At which biaxial strain in the (0001) plane does the band gap of Sc2Al3In2N7 (R3m) reach 0.59 eV, within 0.02 eV? We answer this with LDA calculations in CP2K 2026.2. All structures had been relaxed beforehand with r2SCAN. The calculations can be set up for the following settings and no others: -3, -2, -1 and 0 %.

At 0 %, the first calculation yields 0.80 eV. The first result, taken at an end of the range, was too high. This leaves only one direction open. Running with -1 % gives 0.69 eV.

Fitting a straight line to the last two results puts the target near -1.9 %. The run at -2 %, the nearest setting, gives 0.58 eV. The value is close enough to the target, so the search ends after three runs.